## Strain along [001] under uniaxial stress needed to reach a target volume per atom in GaIn4P5 (Imm2)

The task is to find the strain along [001] under uniaxial stress at which GaIn4P5 (Imm2) has a volume per atom of 25.36 Å³, to within 0.02 Å³. The calculations use PET-OMat-S in UPET 0.3.1. The runs were limited to -1.5, 0, +1.5 and +3 %, and any answer has to be chosen from among these settings.

At 0 %, the starting point, the result is 25.24 Å³. The value so far is too low. Since stretching a crystal usually gives it more volume, the next setting to try is +3 %, which gives 25.49 Å³. From the last two runs, a linear estimate places the target at roughly +1.4 %. The next run is at +1.5 %, the closest available setting, and yields 25.36 Å³. This is close enough to 25.36 Å³ to stop, after three runs in total.